Using PBEsol in VASP 6.6.1, the density was calculated for one candidate at a time, to find which of 16 crystals of space group Pm that contain silicon reaches 9.201 g/cm³, within 0.300 g/cm³.

The candidates are listed below together with their mean atomic mass, which was already available.

| candidate | mean atomic mass (u) |
|---|---|
| HfSi2SnO8 | 40.11 |
| Ni5Pd2PtSi8 | 57.88 |
| ZrTaSiGe | 93.22 |
| CoNi3SiPb3 | 110.59 |
| ZrTaPd2Si4 | 74.67 |
| HfSi2GeSn2N8 | 46.91 |
| ZrSi7Ge3C5 | 35.36 |
| CoPd3Si2Ge2 | 72.45 |
| Ti2CoWSi4 | 56.36 |
| K8Si3SnO12 | 29.49 |
| Zr3Si2GeN8 | 36.75 |
| CoPtSiGe | 88.68 |
| Zr3Ti5Si8 | 46.11 |
| SiGe2Sn4Pb | 106.92 |
| TiNiIr2Si4 | 75.42 |
| ZrPt7Si5Ge3 | 113.44 |

Among crystals of space group Pm that contain silicon, a higher mean atomic mass has mostly gone with a higher density in earlier results, and the search uses this. Starting with ZrPt7Si5Ge3, the calculated density is 11.962 g/cm³. Too high, so we looked for a lower mean atomic mass. The choice is CoPtSiGe, whose mean atomic mass is 88.68 u, and the result is 10.753 g/cm³. The last two results, joined by a straight line, suggest a mean atomic mass of about 56.90 u. The nearest candidate still available is Ti2CoWSi4 at 56.36 u. It gives 6.900 g/cm³. A straight line through the last two results puts the target at a mean atomic mass of about 75.66 u. Of the crystals left, TiNiIr2Si4 comes nearest (75.42 u), and it gives 9.113 g/cm³. The search is finished: this is the crystal that was sought, found after four runs.